## Searching crystals that contain tellurium for a given density

Among 10 crystals that contain tellurium I want to find one with a density of 7.763 g/cm³, within 0.090 g/cm³. The density is computed with PBE+D3 in Quantum ESPRESSO for one candidate after another.

Each candidate comes with a known mean atomic mass, given in this table.

| candidate | structure | mean atomic mass (u) |
|---|---|---|
| Zn4HgTe5 | Imm2 | 110 |
| Al4Te2SeS | P3m1 | 59 |
| Cd2TeSe | R3m | 108 |
| Zn5CdTe6 | P3m1 | 100 |
| Hg2TeSe | R3m | 152 |
| BiSbTe2Se | R3m | 133 |
| HgZnTe2 | P-4m2 | 130 |
| Zn2TeSe | R3m | 84 |
| HgTe | wurtzite | 164 |
| Sb2TeSe2 | R3m | 106 |

I rely on a pattern seen earlier for crystals that contain tellurium: those with a higher mean atomic mass mostly show a higher density. I start with Cd2TeSe, whose density comes out at 5.649 g/cm³. The result is too low. The next candidate should have a higher mean atomic mass, so I take Hg2TeSe, with 152 u, and obtain 7.816 g/cm³. The result lies within the tolerance of the target, which makes this the crystal I wanted.